### On locating a prescribed density among crystals of space group R3m

A density of 4.68 g/cm³, within 0.10 g/cm³, is to be found among 11 crystals of space group R3m. Calculations with PW91 in VASP 6.6.1 are carried out for one candidate at a time.

The table below lists the known mean atomic mass of each candidate.

| candidate | mean atomic mass (u) |
|---|---|
| WMoGe | 117.5 |
| LiBS2 | 20.5 |
| GaAlSb2 | 85.1 |
| Li2Au | 70.3 |
| SiGe3 | 61.5 |
| ZnCdSeS | 72.2 |
| MnHgSe2 | 103.4 |
| MnZnSe2 | 69.6 |
| Li2Ag | 40.6 |
| GaInAsP | 72.6 |
| Li2Pd | 40.1 |

Among crystals of space group R3m, earlier results indicate that the density is mostly higher where the mean atomic mass is higher. The candidates are selected with this in mind.

The first candidate is GaInAsP, for which a density of 4.80 g/cm³ is obtained. Since the value exceeds the target, a candidate with a lower mean atomic mass is chosen, namely ZnCdSeS (72.2 u). The calculation yields 4.84 g/cm³. Against the expectation from the rule of thumb, the value for ZnCdSeS lies further from the target. It follows that the mean atomic mass is not all that matters, and further candidates are examined. Since the value exceeds the target, a candidate with a lower mean atomic mass is chosen, namely MnZnSe2 (69.6 u). The calculation yields 4.68 g/cm³. The target of 4.68 g/cm³ is met within the tolerance, and the search among the crystals ends here.